This section looks for a crystal among 11 crystals that contain lanthanum whose bulk modulus is 48.8 GPa, within 5.0 GPa. Candidates are calculated one after another with PBEsol in the unnamed plane-wave code.

For each candidate, the volume per atom is already known from earlier calculations:

```json
[
  {"candidate": "LaAgSb2", "structure": "P4/nmm", "volume per atom (Å³)": 25.5},
  {"candidate": "La3LuZr4O14", "structure": "R-3m", "volume per atom (Å³)": 13.7},
  {"candidate": "LaCuAuGe2", "structure": "I-4m2", "volume per atom (Å³)": 19.0},
  {"candidate": "LiLaIn6", "structure": "P4/mmm", "volume per atom (Å³)": 24.2},
  {"candidate": "La2TiRuO6", "structure": "P4/mmm", "volume per atom (Å³)": 12.0},
  {"candidate": "LaCu2", "structure": "P6/mmm", "volume per atom (Å³)": 19.8},
  {"candidate": "LaLuAl2O6", "structure": "P-3m1", "volume per atom (Å³)": 12.3},
  {"candidate": "K2La2Si3O10", "structure": "I4/mmm", "volume per atom (Å³)": 11.4},
  {"candidate": "Cs3LaLu2S6", "structure": "C2/m", "volume per atom (Å³)": 28.3},
  {"candidate": "LaCe2O3", "structure": "P-3m1", "volume per atom (Å³)": 15.4},
  {"candidate": "La2Fe3Ru3Si4", "structure": "P2/m", "volume per atom (Å³)": 15.3}
]
```

Among crystals that contain lanthanum, a larger volume per atom has mostly gone with a lower bulk modulus in earlier results, and the search uses this as a guide. First in line is La2TiRuO6, with a bulk modulus of 206.1 GPa. Since the value is above the target, a candidate with a larger volume per atom is chosen: Cs3LaLu2S6, at 28.3 Å³. Its result is 44.7 GPa. Here the search is complete. This is the crystal that matches 48.8 GPa.